We want a crystal with an effective electron mass of 0.159 mₑ, within 0.020 mₑ, from a list of 11 crystals of three elements. Method: PBE, program: VASP 6.6.1, one candidate per run. For a start, here is the band gap of each candidate from earlier calculations.

```
candidate  structure  band gap (eV)
Pb3Te2S       I4/mmm            0.4
SiSnSe4         Fmm2            1.0
Sc5In2N7        C2/m            0.7
RbLi3O2        P-3m1            1.9
HfTiS4        P2_1/m            0.6
Al3GaH12        R-3m            2.0
TaSbO5            Pm            1.0
Li3PO4          Pnma            5.8
ZnWO4           P2/c            2.8
Cd5Te3Se2      I-4m2            0.4
Y2CdSe4       spinel            0.6
```

Earlier work on crystals of three elements suggests a rule of thumb: where the band gap is larger, the effective electron mass is mostly larger too. We follow it here.

Run 1 is Sc5In2N7, and the effective electron mass comes out as 0.406 mₑ. Since the value exceeds the target, the next candidate is Pb3Te2S, whose band gap is smaller at 0.4 eV. Its result is 0.171 mₑ. That matches 0.159 mₑ within the tolerance, so this is our crystal.